**Search over pressure for a target maximum atomic spin moment in Cs2MnAuCl6 (P-3m1)**

At which pressure does the maximum atomic spin moment of Cs2MnAuCl6 (P-3m1) come to 3.978 μB, within 0.009 μB? This is determined by calculations with RPBE in VASP. The geometries were taken from a previous relaxation with PBE. Runs can only be made at the following settings: 0, 2, 4, 6 and 8 GPa.

The first run, at 0 GPa, gives 4.166 μB. Setting 4 GPa was chosen next. The first run, at the end of the available range, had given a value above the target, which leaves only settings on one side. The run with 4 GPa gives 4.066 μB. By a linear estimate the target lies at about 7.5 GPa. The nearest setting, 8 GPa, is run next and gives 3.978 μB. This is within tolerance of the target, and the search ends.